The task is to find the pressure that brings the minimum direct gap of Au2O3 (Fdd2) to 1.207 eV within 0.004 eV. I use PBEsol in ABINIT for each run. Only the following settings can be computed: 0, 2, 4 and 6 GPa.

A first run at 0 GPa yields 1.167 eV. Starting from the extreme setting gave a value that is too low, so I move inward to 4 GPa. The result is 1.245 eV. A straight line through the last two runs reaches the target at about 2.1 GPa. The nearest available setting is 2 GPa, which gives 1.207 eV. With this I have met the target of 1.207 eV after three runs.

Here is the full list of runs, kept in the order I ran them.

| pressure (GPa) | minimum direct gap (eV) |
|---|---|
| 0 | 1.167 |
| 4 | 1.245 |
| 2 | 1.207 |